## Finding the pressure that gives ScNbO4 (P-4m2) a desired density

Calculations with MACE-MPA-0+D3(BJ) in MACE are used to determine the pressure at which ScNbO4 (P-4m2) reaches a density of 5.429 g/cm³, allowing a deviation of 0.020 g/cm³. Calculations are available only at 0, 3, 6 and 12 GPa, so the answer can be given only in terms of these settings.

The first run, at 0 GPa, gives 5.252 g/cm³. It is established that pressure raises the density. As the value found up to this point is too low, the search continued at 3 GPa, where the calculation gave 5.342 g/cm³.

The last two runs, joined by a straight line, suggest that the target lies at about 5.9 GPa. The next run therefore uses 6 GPa, the nearest setting available, and gives 5.424 g/cm³. Since this agrees with the target of 5.429 g/cm³ within the tolerance, no further runs are needed.